# Lattice parameter c of Mg2PBr (P-6m2) as a function of share of P replaced by As

The task is to find the share of P replaced by As at which the lattice parameter c of Mg2PBr (P-6m2) reaches 5.417 Å, within 0.005 Å. PET-OMAD-S calculations in UPET 0.3.1 provide the answer. The available runs cover 0, 33.3, 66.7 and 100 % and no settings in between.

Starting at 100 %, the result is 5.453 Å.

The search opens at the extreme end of the range, and the result there is too high. That leaves settings on one side only. We run 33.3 % next and obtain 5.384 Å.

From the last two runs, a linear estimate gives about 65 %. The closest setting is 66.7 %, and it gives 5.420 Å.

That result meets the tolerance, and the search ends after three runs.